## The share of S replaced by Se that gives CdS (zinc blende) a chosen lattice parameter a

The task is to find the share of S replaced by Se that brings the lattice parameter a of CdS (zinc blende) to 5.934 Å, within 0.010 Å. Each run uses PBEsol in VASP. Runs are possible at 0, 25, 50, 75 and 100 % only.

The initial setting is 75 %, and the result is 6.025 Å. Too high so far. Since one run cannot show the direction, the search tries 50 % next, which gives 5.961 Å.

Continuing the same way, the search tries 25 %, which yields 5.897 Å. The settings 25 % and 50 % are neighbours, and the target of 5.934 Å lies between their results, but neither result falls within the tolerance. The closest is 50 %, with 5.961 Å. A straight line between the two results reaches the target at about 39 %.